## Screening crystals that contain cadmium for a wanted formation energy

Goal: among 11 crystals that contain cadmium, find one with a formation energy of -0.401 eV/atom (tolerance 0.050 eV/atom). Each candidate is calculated separately in VASP at the PBEsol level. Earlier calculations give the volume per atom of each candidate:

\begin{tabular}{lrr}
\hline
candidate & structure & volume per atom (Å³) \\
\hline
Cd6Te2Se3S & P3m1 & 29.55 \\
MgCdO2 & Pmmn & 11.28 \\
ZnCdFe4O8 & F-43m & 10.98 \\
Cd2NF & R-3m & 14.36 \\
Cd4Sn2Te3Se3 & P3m1 & 33.89 \\
Zn3Cd5Se7S & R3m & 25.55 \\
CdAgAsO4 & Cmcm & 13.39 \\
Be2Cd3Te5 & R3m & 29.22 \\
Rb2CdSeSO6 & R-3m & 16.43 \\
Ga3CdPt2 & Pn-3m & 18.37 \\
CdHgS2 & Pmn2\_1 & 25.17 \\
\hline
\end{tabular}

Choice of candidate uses a trend from earlier results: among crystals that contain cadmium, those with a larger volume per atom mostly have a higher formation energy.

Beginning with CdAgAsO4 gives -1.033 eV/atom.

To bring the value up, CdHgS2 is chosen (volume per atom 25.17 Å³, larger). Result: -0.394 eV/atom.

This is the crystal that was looked for, so the search stops here.